**Locating a required minimum direct gap among crystals that contain tin**

With r2SCAN+rVV10 in VASP, 11 crystals that contain tin are calculated one at a time until a minimum direct gap within 0.10 eV of 0.65 eV is found.

For each candidate, the volume per atom is already available from previous calculations, as follows.

| candidate | structure | volume per atom (Å³) |
|---|---|---|
| TiSnO3 | cubic perovskite | 11.922 |
| SnAsBr | P3m1 | 28.508 |
| Si2GeSn | P-4m2 | 24.132 |
| BeSnP2 | I-42d | 19.759 |
| ZrSnS4 | C2/m | 23.155 |
| NaScSn2O6 | P4/mmm | 12.482 |
| SnPbF4 | C222_1 | 16.940 |
| SnPbTe2 | Amm2 | 32.808 |
| Sn3Sb6Te11Se | Cm | 32.294 |
| GeSnTe2 | Pmn2_1 | 30.290 |
| WSnO5 | I4mm | 18.535 |

Within crystals that contain tin, the volume per atom and the minimum direct gap have so far tended to move in opposite directions, those with a larger volume per atom mostly having a smaller minimum direct gap. This informs the selection.

The first candidate is Sn3Sb6Te11Se, and its minimum direct gap comes out at 0.40 eV. Below target. Next: GeSnTe2, smaller volume per atom (30.290 Å³). Result: 0.60 eV. This crystal meets the target of 0.65 eV, which concludes the search after two runs.